There are 12 crystals of space group Pm-3m to choose from, and the target is a shear modulus of 74 GPa, within 3 GPa. Each candidate gets its own SevenNet-l3i5 calculation in SevenNet. Previous calculations supply the volume per atom for all of the candidates, collected here.

| candidate | volume per atom (Å³) |
|---|---|
| Al3NiN | 11.867 |
| ZnCu3O4 | 9.640 |
| Ba3PbO | 34.293 |
| GaW3C | 14.450 |
| Te3Se5 | 26.208 |
| Sr3PbO | 28.453 |
| Mg3ZnSe4 | 20.555 |
| La3SnO | 26.050 |
| Y3ScS4 | 20.441 |
| FeNi3O4 | 9.692 |
| Ca3PbO | 23.256 |
| Sc3AlN4 | 10.932 |

Earlier results for crystals of space group Pm-3m show that those with a larger volume per atom mostly have a lower shear modulus, which helps guide the choice.

1. First up is Ba3PbO, with a result of 16 GPa.
2. Since the value is below the target, Mg3ZnSe4 follows, its volume per atom of 20.555 Å³ being smaller. It returns 34 GPa.
3. Below the target, then. Next in line is Sc3AlN4, chosen for its smaller volume per atom of 10.932 Å³, and it gives 135 GPa.
4. A straight line through the last two results puts the target at a volume per atom of about 16.744 Å³. Of the candidates left, GaW3C comes nearest (14.450 Å³), and it gives 49 GPa.
5. A linear estimate aims at a volume per atom of about 13.427 Å³, and Al3NiN, at 11.867 Å³, is the nearest candidate remaining. It gives 64 GPa.

After five runs, the search ends without a match. Judging by the results so far and the rule that steered the search, the crystal being sought should have a volume per atom between 10.932 Å³ and 11.867 Å³, yet none of the untried candidates falls in that range. The nearest result came from Al3NiN, at 64 GPa.